## Y2Te2O (P-6m2): setting the density through the choice of strain along [0001] under uniaxial stress

The aim was a density of 5.287 g/cm³ for Y2Te2O (P-6m2), to within 0.008 g/cm³, by adjusting the strain along [0001] under uniaxial stress. The calculations used r2SCAN in VASP. It should be said that the calculations are restricted to -2, -1, 0, +1 and +2 %.

At 0 %, the calculation gives 5.366 g/cm³. At this point the result is too high. It is known that stretching a crystal usually lowers its density, so the search moves to +2 %. This gives 5.284 g/cm³. This meets the target within the tolerance. The search is complete after two runs. An interpolation between the runs places 5.287 g/cm³ itself near +1.93 %.